# Finding the pressure that gives Al2GaSb3 (P3m1) a chosen density

At which pressure does the density of Al2GaSb3 (P3m1) come to 4.724 g/cm³, within 0.020 g/cm³? We determine this with PBEsol in VASP. Calculations are possible at 0, 1, 2, 3 and 4 GPa and at no intermediate or further settings.

We start at 0 GPa and obtain 4.653 g/cm³. The current result is too low. It is known that pressure raises the density. The search accordingly steps to 1 GPa, where the value becomes 4.737 g/cm³. This is close enough to the target of 4.724 g/cm³, which ends the search after two runs.